At which biaxial strain in the (0001) plane does the band gap of C (P6_3/mmc) come to 2.803 eV, within 0.020 eV? We determine this with PBEsol in ABINIT. Calculations are possible at -2, -1, 0, +1 and +2 % and at no intermediate or further settings.

We start at 0 % and obtain 3.037 eV. Since the result is too high and one run does not fix the direction, a second run follows at -2 %. It gives 2.799 eV. The value falls within the tolerance, and the search concludes here. An interpolation between the runs places exactly 2.803 eV at about -1.97 %.